The target is a band gap of 1.3 eV, within 0.1 eV, and the candidates are 13 crystals of space group C2/m that contain oxygen. Calculations with PBEsol in Quantum ESPRESSO 7.5 are run for one of them at a time.

Earlier calculations give the formation energy of each candidate, as listed below.

```
candidate,formation energy (eV/atom)
In3Cu5O4,-0.4170
Li3TaCo2O6,-1.8482
ZnSn2O3,-1.2851
Ca2HfPtO6,-2.5481
V3WO8,-2.3536
Ba2CaB2O6,-2.9407
Li2CrCoO4,-1.8456
Mn3Zn2O8,-1.6890
Li2CdGeO4,-1.7145
Al2AgAuO4,-1.9959
Ir3WO8,-1.1607
ScTaO4,-3.2698
V2CrInO8,-2.1795
```

For crystals of space group C2/m that contain oxygen, earlier results suggest that where the formation energy is higher, the band gap is mostly smaller. That points us toward the next candidate.

1. The search begins with Al2AgAuO4, whose band gap turns out to be 1.0 eV.
2. The value falls short, so we go to V2CrInO8, whose formation energy of -2.1795 eV/atom is lower. We obtain 1.0 eV.
3. Too low. The next candidate, V3WO8, has a lower formation energy of -2.3536 eV/atom and gives 0.0 eV.
4. With V3WO8, the value went the wrong way despite the rule of thumb. Evidently the formation energy is not the only factor, and the search goes on. We are below the target, so we move to a lower formation energy and take Ba2CaB2O6 (-2.9407 eV/atom). The result is 4.2 eV.
5. From a linear estimate based on the last two results, the target lies at a formation energy of about -2.5353 eV/atom. The nearest remaining candidate, Ca2HfPtO6 with -2.5481 eV/atom, gives 1.4 eV.

The search is complete after five runs, since this crystal meets the requirement.